Search over biaxial strain in the (100) plane for CdSn2Pb3Te6 (Amm2), target volume per atom 32.50 Å³ within 0.09 Å³, using MACE-MPA-0 in MACE. Choice of setting is restricted to -3, -2, -1 and 0 %.

The first setting, −3 %, gives 31.89 Å³. Because stretching a crystal usually gives it more volume and the current value is too low, −2 % is tried next. It gives 32.45 Å³. That meets the target of 32.50 Å³ within tolerance after two runs. Search complete.